The workflow varies the share of As replaced by P for InAs (zinc blende). It stops when the calculated lattice parameter a is within 0.01 Å of 6.11 Å. All runs use r2SCAN in VASP. The available settings are limited to 0, 25, 50, 75 and 100 %.

The starting setting is 75 %. The calculated value there is 5.95 Å. This value is too low. A single run does not show which direction raises it. A second run is therefore made at 100 %. It gives 5.90 Å.

The last step increased the distance to the target. The next setting, 50 %, lies on the other side. The calculation gives 6.01 Å. The linear estimate through the two latest points is 5 %. Rounded to an available setting, this is 0 %. The calculation there gives 6.11 Å. The result matches the target of 6.11 Å within the tolerance. No further runs are needed.